At which share of N replaced by P does the longitudinal speed of sound of YN (rock salt) reach 6.72 km/s, within 0.08 km/s? Calculations with PBE in VASP 6.6.1 answer this. Calculations are available only at the following settings: 0, 25, 50, 75 and 100 %.

The first run, at 0 %, gives 7.44 km/s. Since the first run already sat at one end of the range of settings and its value was too high, the remaining candidates all lie on one side of it. Of these, 50 % comes next, and it gives 6.55 km/s. Since the target falls between the values at 0 % and 50 %, we try 25 %, which lies between them, and obtain 6.94 km/s. Neither 25 % nor 50 % reaches 6.72 km/s within the tolerance, although the target lies between their results and no setting lies between them. We therefore report 50 %, with 6.55 km/s, as the closest. Linear interpolation suggests the target would be met at about 39 %.